**Setting the mean nearest-neighbour distance of TaNbCo4 (R-3m) by variation of biaxial strain in the (0001) plane**

Calculations (PBEsol, VASP 6.6.1) are used to find at which biaxial strain in the (0001) plane the mean nearest-neighbour distance of TaNbCo4 (R-3m) equals 2.455 Å, to within 0.001 Å. No settings other than 0, +1.5, +3 and +4.5 % can be run.

At 0 %, 2.479 Å is obtained.

+1.5 % was chosen next, because the first run, made at one end of the range, had given a value that was too high and left settings on only one side. It gave 2.472 Å.

By a straight line through the two latest results, the target lies at about +5.1 %. The run at +4.5 %, nearest to it, gives 2.455 Å.

The result lies within the tolerance of the target, so the search was ended after three runs.